Goal: a lattice parameter a of 6.13 Å (within 0.01 Å) for MnNiRhSn (F-43m), to be reached by adjusting the pressure. All runs used SevenNet-0 in SevenNet 0.13.0. The runs were limited to 0, 5, 10, 15 and 20 GPa. No other settings were possible.

A first calculation at 10 GPa gave 6.08 Å. Result too low. Because pressure usually shortens the lattice parameters, the search moved to 5 GPa, which returned 6.13 Å. The result lay within the tolerance, so the search stopped there.